**Y3Sc4N7 (C2/m): setting the density by changing the share of Y replaced by Al**

At which share of Y replaced by Al does the density of Y3Sc4N7 (C2/m) reach 5.18 g/cm³, within 0.05 g/cm³? Calculations with PET-OMAD-S in UPET answer this. Only the values 0, 33.3, 66.7 and 100 % can be sampled in the calculations.

A first run at 66.7 % yields 4.59 g/cm³. The value is too low. With one run, the direction is not yet known. A second run at 33.3 % gives 4.88 g/cm³.

The direction was right, but the step was too small. A run further on, at 0 %, gives 5.17 g/cm³. This is within the tolerance of the target. The search ends here.